## Search over biaxial strain in the (11-20) plane for a target volume per atom in AlGa4Sb5 (R3m)

This search looks for the biaxial strain in the (11-20) plane that brings the volume per atom of AlGa4Sb5 (R3m) to 28.330 Å³ within 0.070 Å³. All runs use r2SCAN in VASP 6.6.1. Only the settings -1.6, -0.8, 0, +0.8 and +1.6 % were available for the runs.

The search begins at 0 %, with a result of 29.002 Å³. So far the result is too high, and because stretching a crystal usually gives it more volume, the search moves to -1.6 %. There the calculation gives 28.343 Å³. With this value inside the tolerance, the search stops after two runs.